# Control of mean nearest-neighbour distance in Hf3Co4Ni2Si6 (F222) by biaxial strain in the (001) plane

We determine, with PBEsol calculations in GPAW, the biaxial strain in the (001) plane that brings the mean nearest-neighbour distance of Hf3Co4Ni2Si6 (F222) to 2.355 Å within 0.001 Å. The available settings are limited to -0.5, 0, +0.5 and +1 %.

The first run, at 0 %, gives 2.352 Å.

So far the value is too low. The next setting, +0.5 %, is chosen on the side indicated by the fact that stretching a crystal usually moves its atoms apart, and it gives 2.355 Å. This run is within the tolerance, and the search concludes after two runs.